Using r2SCAN+rVV10 in VASP, we calculate the lattice parameter a of 12 crystals of the NiAs type one by one until a value of 3.7735 Å, within 0.0600 Å, turns up.

The mean atomic masses of all candidates are available beforehand and listed here:

| candidate | mean atomic mass (u) |
|---|---|
| NbN | 53 |
| IrPb | 200 |
| PbTe | 167 |
| SnSe | 99 |
| MgTe | 76 |
| SnS | 75 |
| BN | 12 |
| ZnSe | 72 |
| YN | 51 |
| TcN | 56 |
| InN | 64 |
| VN | 32 |

Earlier results for crystals of the NiAs type point to a trend. A higher mean atomic mass mostly comes with a larger lattice parameter a, so we pick candidates accordingly.

For YN, the first crystal calculated, the lattice parameter a is 3.3956 Å. The result is below the target, which points to a crystal with a higher mean atomic mass. For MgTe, with a mean atomic mass of 76 u, the value obtained is 4.1911 Å. A straight line through the last two results puts the target at a mean atomic mass of about 63 u. Of the remaining candidates, InN comes closest, with 64 u, and gives 3.2527 Å. Drawing a straight line through the two latest results gives a mean atomic mass of about 71 u. We take ZnSe, at 72 u the closest of those left, and get 3.7681 Å. The result is close enough to 3.7735 Å, so we have found the crystal we were after.